We search 12 crystals of space group Pmm2 that contain selenium for a Young's modulus of 70.7 GPa, allowing 2.0 GPa. The candidates are calculated one after another with PBEsol, using VASP 6.6.1. The mean nearest-neighbour distance of the candidates, from earlier calculations, is as follows.

| candidate | mean nearest-neighbour distance (Å) |
|---|---|
| Cd4TeSeS2 | 2.5891 |
| MgMnTeSe | 2.5850 |
| Mg4Te3Se | 2.6849 |
| Zn3HgSe2S2 | 2.3923 |
| Be3HgSe2S2 | 2.2072 |
| MgZnHg2Se4 | 2.5610 |
| BeCdTeSe | 2.4251 |
| Mg3CdTeSeS2 | 2.5289 |
| GaCuSeS | 2.3043 |
| Cd4TeSe3 | 2.6591 |
| Zn4TeSe3 | 2.4656 |
| MgPbTeSe | 2.8019 |

For crystals of space group Pmm2 that contain selenium, earlier results show that mean nearest-neighbour distance and Young's modulus mostly move in opposite directions: a larger mean nearest-neighbour distance usually means a lower Young's modulus. The choice follows from this. The first candidate is Be3HgSe2S2, with a Young's modulus of 103.0 GPa. Since the value is too high, we choose Zn4TeSe3, whose mean nearest-neighbour distance is larger, at 2.4656 Å. Its result is 71.5 GPa. Since this result lies within the tolerance, this crystal is the one sought.